### The pressure at which Ga2O3 (corundum) reaches a target minimum direct gap

For Ga2O3 (corundum), the pressure is to be found at which the minimum direct gap comes to 3.77 eV ± 0.02 eV. Each setting is calculated with r2SCAN in the unnamed plane-wave code. Within this protocol, a run can be made at each of -2, -1, 0, 3, 7, 15, 30, 50, 75 and 100 GPa, and at no setting outside this list.

We begin at 0 GPa, which yields 3.81 eV. This is too high. One run does not show which way to move, so a second run is made at 15 GPa. It gives 4.49 eV. The last two runs, joined by a straight line, point to roughly -0.9 GPa. The closest setting that can be used is -1 GPa, and it yields 3.76 eV. The result lies close enough to the target of 3.77 eV, and the search stops after three runs.